## Selecting one of the crystals that contain antimony by its longitudinal speed of sound

The target is a longitudinal speed of sound of 3.99 km/s with a tolerance of 0.07 km/s, among 12 crystals that contain antimony. Calculations use PBEsol in VASP 6.6.1, one candidate at a time. Earlier calculations give the mean nearest-neighbour distance of each candidate:

```
candidate,mean nearest-neighbour distance (Å)
GdSb (rock salt),3.0864
Ga4SbN3 (P6_3mc),2.0625
InNi2Sb (Heusler),2.7291
AlGaIn2Sb4 (Amm2),2.7097
GaB2SbP2 (P3m1),2.1118
In4Sb3As (P-43m),2.7310
GeSb (rock salt),2.8670
In4SbP3 (R3m),2.5747
ZrSb (rock salt),2.8897
NaHgSb (P6_3/mmc),3.0044
YAgSb2 (P4/nmm),2.9681
Ga4SbAsP2 (Pmm2),2.4197
```

The choice follows a trend from earlier results for crystals that contain antimony: where the mean nearest-neighbour distance is larger, the longitudinal speed of sound is mostly lower.

The search starts with ZrSb, which yields 4.60 km/s. The result lies above the target. A crystal with a larger mean nearest-neighbour distance comes next, GdSb (3.0864 Å), and gives 3.71 km/s. A straight line through the two latest results reaches the target at a mean nearest-neighbour distance near 3.0245 Å. NaHgSb has the closest mean nearest-neighbour distance of the remaining crystals, 3.0044 Å, and yields 2.59 km/s. NaHgSb goes against the rule of thumb, since its result lies further from the target. The mean nearest-neighbour distance alone does not decide the outcome. Since the value falls short of the target, we pick YAgSb2, with a smaller mean nearest-neighbour distance of 2.9681 Å. Its result is 4.03 km/s. This crystal is the one that was looked for, so the search ends after four runs.